Suppose we need the band gap of AlCl3 (single layer) to be 7.000 eV, within 0.020 eV. Calculations with HSE06@PBE in GPAW tell us which biaxial strain in its plane achieves this. The crystal structures had been relaxed beforehand with PBE. Calculations are available only at the following settings: 0, +1, +2 and +3 %.

At +2 %, the first run gives 6.788 eV. Since the result is too low and one point says nothing about the trend, we add a run at +1 %. It gives 6.900 eV. Following a straight line through the previous two results leads to about +0.1 %, so the next run is at 0 %. It gives 7.001 eV. Since this agrees with 7.000 eV within the tolerance, the search is complete after three runs.